Of 13 crystals that contain lead, one is sought whose shear modulus comes to 20.03 GPa, within 1.00 GPa. Each candidate is calculated in turn with PET-OMat-S in UPET.

The following table lists the mean nearest-neighbour distance for every candidate, taken from earlier calculations.

| candidate | structure | mean nearest-neighbour distance (Å) |
|---|---|---|
| GeSnPb3 | Cm | 2.803 |
| LaZn3SiPb | P6_3/mmc | 2.912 |
| CaTi2PbO6 | Pmm2 | 1.974 |
| BaSr3Pb4 | Cm | 3.357 |
| Pb6SeS5 | C2/m | 2.997 |
| ZnPbTe2 | R-3m | 3.013 |
| LaSnPb2 | P4/mmm | 3.470 |
| KPbP | Imma | 3.246 |
| Na2PbPN | P4/mmm | 2.510 |
| VPb2AsO6 | P4/mmm | 2.116 |
| Ge7Pb | P3m1 | 2.537 |
| Si3Sn4Pb | Cm | 2.669 |
| SiSn2Pb | Cm | 2.718 |

Among crystals that contain lead, a larger mean nearest-neighbour distance has mostly gone with a lower shear modulus in earlier results, and the search uses this as a guide.

Starting with VPb2AsO6, the result is 73.46 GPa. The value is too high. With a larger mean nearest-neighbour distance of 3.470 Å, LaSnPb2 is next and gives 18.23 GPa. The last two results, joined by a straight line, call for a mean nearest-neighbour distance near 3.426 Å. Among those left, BaSr3Pb4 (3.357 Å) is closest. It gives 13.18 GPa. The result for BaSr3Pb4 moved away from the target, against the rule of thumb, so the mean nearest-neighbour distance is not all that counts. Since the value lies below the target, ZnPbTe2 is chosen next for its smaller mean nearest-neighbour distance of 3.013 Å. It yields 10.11 GPa. The rule of thumb fails for ZnPbTe2, whose result moved away from the target. The mean nearest-neighbour distance does not settle the matter alone. Since the value lies below the target, SiSn2Pb is chosen next for its smaller mean nearest-neighbour distance of 2.718 Å. It yields 20.25 GPa. This crystal meets the target of 20.03 GPa within the tolerance and is the one that was looked for.